Among 9 crystals that contain gallium, the one with an estimated Vickers hardness of 4.5 GPa, within 0.1 GPa, is sought. The estimated Vickers hardness is calculated for one candidate at a time, with PET-MAD-S 1.6 in UPET 0.3.1.

Earlier work provides mean nearest-neighbour distance for each candidate, as listed in the following table.

| candidate | mean nearest-neighbour distance (Å) |
|---|---|
| Ga2SbP (P-4m2) | 2.468 |
| AlGaIn4P6 (P3m1) | 2.457 |
| Al4GaAs2P3 (Imm2) | 2.388 |
| AlGa3SbP3 (Amm2) | 2.403 |
| GaIn4As3P2 (Imm2) | 2.553 |
| Ga2In4Sb3As2P (C2) | 2.552 |
| Ga3SbAsP (Cm) | 2.431 |
| Al4Ga2In2As5N3 (Pm) | 2.135 |
| Al2Ga2InAs5 (R3m) | 2.471 |

Earlier results are available for crystals that contain gallium. They show that those with a larger mean nearest-neighbour distance mostly have a lower estimated Vickers hardness, and the candidates are chosen accordingly.

For AlGaIn4P6, taken first, an estimated Vickers hardness of 5.3 GPa is found. The value is too high. The next candidate, GaIn4As3P2, has a larger mean nearest-neighbour distance (2.553 Å). For it, 4.5 GPa is obtained. This crystal is accordingly the one looked for, and no further crystals are examined.